For W6Mo (Fmmm), the biaxial strain in the (010) plane is varied until the volume per atom comes to 16.031 Å³ within 0.040 Å³, with each run calculated by PET-OMat-S in UPET. We can run the calculations at -2, -1, 0, +1 and +2 %, and at no other settings.

A first run at -2 % comes out at 15.741 Å³. Our value at this stage is too low, and stretching a crystal usually gives it more volume. The next setting is therefore 0 %, with a result of 16.116 Å³. Since -2 % and 0 % bracket the target, -1 % is tried next and gives 15.929 Å³. No available setting gives a result within the tolerance. The target 16.031 Å³ falls between the results for -1 % and 0 %, two neighbours, and 0 % comes closest at 16.116 Å³. Interpolating in a straight line gives about -0.5 %.